The question here is at which biaxial strain in the (0001) plane the mean nearest-neighbour distance of Mn4CdS5 (R-3m) reaches 2.4935 Å, within 0.0010 Å. We answer it with PBEsol calculations in VASP. The settings we can run are -0.75, 0, +0.75 and +1.5 %, and those are the only ones available to us.

First we try 0 %. The result is 2.5008 Å.

The result is too high. It helps to recall that stretching a crystal usually moves its atoms apart. Following that, we try -0.75 %, which gives 2.4935 Å. This result is close enough to the target of 2.4935 Å, which ends the search.